A search of crystals of space group P-43m for a given maximum zone-centre phonon frequency without LO shift

The task is to find, among 9 crystals of space group P-43m, one with a maximum zone-centre phonon frequency without LO shift of 931.57 cm⁻¹, within 20.00 cm⁻¹. Candidates are calculated one by one with SevenNet-0 in SevenNet. The bulk modulus of every candidate has been calculated before. These values appear in the table.

| candidate | bulk modulus (GPa) |
|---|---|
| Be4Te3O | 62.99 |
| GaIn3Sb4 | 36.55 |
| BeCu3Te4 | 58.97 |
| GaIn3P4 | 59.01 |
| Ge3C5 | 261.96 |
| GeSn4C3 | 104.03 |
| BaNa3LuSe4 | 23.79 |
| TiSi3Ge4 | 79.38 |
| GaIn3As4 | 45.76 |

For crystals of space group P-43m, bulk modulus and maximum zone-centre phonon frequency without LO shift mostly rise together in earlier results. A higher bulk modulus thus points to a higher maximum zone-centre phonon frequency without LO shift. This rule is limited to crystals of space group P-43m.

We start with GeSn4C3, which gives 530.21 cm⁻¹.

This is too low. The next candidate should have a higher bulk modulus. Ge3C5, at 261.96 GPa, gives 925.47 cm⁻¹.

This is within the tolerance. The search is complete.